The Young's modulus of RbI (rock salt) is to be brought to 17.63 GPa, within 1.00 GPa, by choice of the share of Rb replaced by Li. Runs at several settings are calculated with PBEsol in VASP. Runs can be performed at the following settings only: 0, 25, 50, 75 and 100 %.

At 25 %, a value of 15.07 GPa is found in the first run.

This lies below the target. To see which way to go, a second run is made at 0 %, which gives 13.64 GPa.

From a straight line through the last two results, the target is expected near 70 %. The run is made at 75 % and gives 22.61 GPa.

Between 25 % and 75 % the target is crossed, so 50 % is calculated next, with 17.49 GPa as the result.

The target of 17.63 GPa is reached within the tolerance. No further settings were tried.